# A search among crystals that contain arsenic for a prescribed maximum zone-centre phonon frequency without LO shift

Which of 10 crystals that contain arsenic has a maximum zone-centre phonon frequency without LO shift of 318.09 cm⁻¹, to within 8.00 cm⁻¹? To answer this, candidates are calculated one after another with PET-OMat-S in UPET 0.3.1. The table below lists the volume per atom of the candidates, taken from earlier calculations.

```
candidate              volume per atom (Å³)
LiNiAsO4 (I-4)                       13.291
Li4AsCl (R-3m)                       19.641
Ga4In4Sb5As3 (Pmm2)                  30.661
NiCu3Sb3As5 (Pm)                     19.665
GaNi2As (Pmn2_1)                     13.735
NaAsTeSe (P3m1)                      34.682
In3AsP2 (I-4m2)                      27.484
GaCuAsCl (I2_12_12_1)                22.971
AlCuAsCl (R3m)                       22.395
Al2AsP (P-4m2)                       22.151
```

Among crystals that contain arsenic, a larger volume per atom has in earlier results mostly gone with a lower maximum zone-centre phonon frequency without LO shift, and the selection is guided accordingly. The first calculation, for Li4AsCl, gives 445.54 cm⁻¹. The value is above the target. A larger volume per atom is therefore sought, and GaCuAsCl (22.971 Å³) is calculated next, giving 290.08 cm⁻¹. Drawing a straight line through the two most recent results, one expects the target at a volume per atom of roughly 22.371 Å³. Among those left, AlCuAsCl (22.395 Å³) is nearest, and its result is 385.03 cm⁻¹. No untried candidate has a volume per atom between 22.395 Å³ and 22.971 Å³, which is the range indicated by the results so far and by the rule guiding the search. The search is therefore closed after three runs. The closest result was 290.08 cm⁻¹, for GaCuAsCl.